Among 15 crystals that contain molybdenum, one with a formation energy of -1.0512 eV/atom, within 0.0400 eV/atom, is sought. The formation energy is obtained with PBE+D3(BJ) in VASP, one candidate per run. The mean atomic mass is already known for every candidate and is listed below.

```
candidate      structure  mean atomic mass (u)
MoTeSe              Pnma                   101
ZrMo3S8             Pmm2                    53
W2Mo2Se3S5            Pm                    80
W3MoTe8               Pm                   139
MoSe2           P6_3/mmc                    85
WMo3Se2S6             Pm                    68
ReWMo2S8            P3m1                    68
TiMoS4              P2/m                    45
WMo3TeS7            P3m1                    69
VMoS4              P-6m2                    46
MoSnSe2S2          P-6m2                    73
WMoAs2I2              Pm                   114
Ti2WMoTe3Se4S         Pm                    92
TaMo2SnSe8         P-6m2                    94
TiMoN2F4            Amm2                    31
```

For crystals that contain molybdenum, earlier results link a higher mean atomic mass with a higher formation energy in most cases. Candidates are picked on that basis. MoSnSe2S2 is calculated first and gives -0.4204 eV/atom. The value exceeds the target, so the search moves to a lower mean atomic mass. TiMoN2F4, at 31 u, gives -1.9303 eV/atom. Joining the two most recent results by a straight line indicates a mean atomic mass of about 55 u. Among those left, ZrMo3S8 (53 u) lies nearest and gives -1.0446 eV/atom. This crystal is the one that was looked for, and the search ends here.